The search covers 8 crystals that contain scandium. The goal is an electronic permittivity of 6.20, within 0.30. One by one, candidates get a PBE calculation in Quantum ESPRESSO. Earlier calculations supply one number per candidate: its band gap. The table gives these numbers.

```
candidate	structure	band gap (eV)
Cs2ScAgCl6	Fm-3m	3.3
ScHF2	P4/mmm	3.1
NaScF4	R-3m	6.2
MgSc4ZnN4F4	F-43m	1.9
Sc2GaN3	Immm	0.9
YScInN3	P3m1	1.2
Cs2KScH6	Fm-3m	2.8
Ba2ScTaO6	P4/mmm	1.1
```

Earlier results give a useful hint, at least for crystals that contain scandium. The band gaps and electronic permittivities mostly move in opposite directions. So a candidate with a larger band gap likely has a lower electronic permittivity. The first candidate is Sc2GaN3. Its electronic permittivity comes out at 9.77. Too high. Cs2KScH6 has a larger band gap, namely 2.8 eV, so it comes next. It gives 3.21. A linear estimate puts the ideal band gap at about 1.9 eV. Among those left, MgSc4ZnN4F4 is nearest with 1.9 eV. It gives 4.75. Fitting a straight line to the last two results gives a band gap of about 1.1 eV. So Ba2ScTaO6 is next, at 1.1 eV. Its result is 5.04. So the search comes up empty. The wanted band gap should sit between 0.9 eV and 1.1 eV. That follows from the results so far and from the rule that guided the search. But none of the remaining candidates lies in that range. The closest was Ba2ScTaO6, with 5.04.